Which of 13 crystals of three elements has a minimum direct gap of 5.02 eV, within 0.20 eV? We calculate the minimum direct gap with GLLB-SC in GPAW, one candidate at a time. Note the two steps: the structures were relaxed with PBE, and the properties were calculated afterwards with a different method. Here are the candidates with their mean atomic mass, which is known in advance.

| candidate | structure | mean atomic mass (u) |
|---|---|---|
| LiCuO | I4/mmm | 28.8 |
| Si2GeN4 | I-42d | 26.4 |
| ScGaO3 | Cm | 32.5 |
| GaInN2 | Cm | 53.1 |
| Hf2GeN4 | Pm | 69.4 |
| GaBAs2 | R3m | 57.6 |
| Rb2SeBr6 | Fm-3m | 81.0 |
| AlGa2N3 | Cm | 34.7 |
| AgBiSe2 | R-3m | 118.7 |
| Al3GaO6 | Cm | 24.7 |
| MgSnP2 | I-42d | 51.2 |
| WGeO5 | I4mm | 48.1 |
| CaGa2P2 | P6_3/mmc | 48.3 |

For crystals of three elements, a higher mean atomic mass has mostly gone together with a smaller minimum direct gap in earlier results, and this helps us decide which candidate to try. First, we calculate LiCuO. The result is 3.09 eV. That is too low. Moving to a lower mean atomic mass, we take Al3GaO6, whose mean atomic mass is 24.7 u. Its result is 6.66 eV. Since the result is above the target, we look for a higher mean atomic mass. Si2GeN4, at 26.4 u, gives 5.06 eV. Since this is close enough to 5.02 eV, we have found the crystal and stop here after three runs.